# Progress on a search of crystals that contain cobalt by longitudinal speed of sound

Among 11 crystals that contain cobalt, we want one with a longitudinal speed of sound of 4.344 km/s, accepting a deviation of up to 0.080 km/s. The candidates are run one by one with PET-OMat-S in UPET. Below are the values of volume per atom for all candidates, as obtained in earlier calculations.

| candidate | structure | volume per atom (Å³) |
|---|---|---|
| FeCoPt | I4mm | 12.980 |
| Co3AuSn4 | C2/m | 18.536 |
| CoPdSn2 | P-3m1 | 18.878 |
| Mn2Fe5Co3 | P4/mmm | 11.349 |
| AlCo2Cu | P4/mmm | 11.438 |
| Ti4Al3CoCu8 | P4/mmm | 13.593 |
| AlCo5Ag6 | P3m1 | 14.868 |
| Co3Ni2 | C2/m | 10.796 |
| CoAuTe4 | P2_1/c | 24.364 |
| CoMoSi | half-Heusler | 14.215 |
| Co3Ni2Pt | I4_1/amd | 11.713 |

A useful guide comes from earlier results for crystals that contain cobalt: where the volume per atom is larger, the longitudinal speed of sound is mostly lower. The first candidate is AlCo2Cu, and its longitudinal speed of sound comes out as 5.909 km/s. That is too high, so the next candidate should have a larger volume per atom. We chose CoPdSn2, whose volume per atom is 18.878 Å³, and it gives 4.320 km/s. With this value inside the tolerance, the search is complete and this crystal is the answer.